This search looks for the biaxial strain in the (0001) plane that brings the in-plane stress of ScGeSnSbSe5 (P3m1) to 0.99 GPa within 0.20 GPa, using the unnamed code with rVV10. You can choose from -2, -1, +1 and +2 %. Other settings cannot be run.

Running at +2 % first, we obtain 1.71 GPa.

The result so far is too high. Since more stretching needs more tensile stress, the next run moves to +1 %, which gives 0.88 GPa.

Since the value is within the tolerance, the workflow stops at this point.